At which biaxial strain in the (001) plane does the mean nearest-neighbour distance of MnPbO4 (Cmmm) reach 1.9258 Å, within 0.0020 Å? PBEsol calculations in VASP answer this. Calculations are available only at the following settings: -1.5, 0, +1.5 and +3 %.

Starting at 0 %, the value comes out as 1.9370 Å.

The result is too high, and because stretching a crystal usually moves its atoms apart, the next setting is −1.5 %. It yields 1.9267 Å.

The target of 1.9258 Å is thus met within the tolerance, and the search stops here.